### Which of the crystals that contain iron has the wanted net spin moment per atom

The task is to find, among 10 crystals that contain iron, one with a net spin moment per atom of 1.835 μB ± 0.050 μB. Candidates are calculated one by one with LDA in SIESTA. The structures were relaxed with PBEsol before these calculations.

The candidates and their densities of states near the Fermi level from earlier calculations are listed in the table.

```
candidate	structure	DOS within 0.2 eV of the Fermi level (states/eV per atom)
MnFe2Ni5	Pmmm	1.086
Fe3Si	Fm-3m	0.854
Fe2CoNi3Pt2	Pmmm	0.726
Mg2TaFeO6	Fm-3m	0.327
MnFePdPt	Cmmm	1.064
FeNiB	Fmmm	0.918
Fe2CoNi2	R-3m	1.414
MnFeNi4Pd2	P4/mmm	0.757
Fe2Ni	CdI2 type	1.401
MnGaFeAs	P2_1	0.747
```

In crystals that contain iron, density of states near the Fermi level and net spin moment per atom mostly rise together, according to earlier results. So a higher density of states near the Fermi level points to a larger net spin moment per atom. This guides the choice.

FeNiB goes first and gives 0.493 μB.

This is below the target. A candidate with a higher density of states near the Fermi level is needed, and Fe2Ni (1.401 states/eV per atom) is chosen. It gives 1.855 μB.

Its value meets the target of 1.835 μB. This is the crystal that was looked for.